## Searching over strain along [11-20] under uniaxial stress for a target refractive index at 193 nm in SnS2 (P6_3mc)

The task is to find the strain along [11-20] under uniaxial stress at which SnS2 (P6_3mc) has a refractive index at 193 nm of 2.44. A result within 0.01 counts. We use r2SCAN+D3(BJ) in VASP. Keep in mind that we cannot pick any setting we like. Runs exist for -2, -1, 0, +1 and +2 % and nothing else.

The first run is at 0 %. It gives 2.50. We are too high, and one point says nothing about the slope. Next we run at -2 %, and get 2.56. Draw a straight line through the last two runs. It reaches the target at about +2.0 %. The nearest available setting is +2 %. It gives 2.44. That is within the tolerance, so the search ends.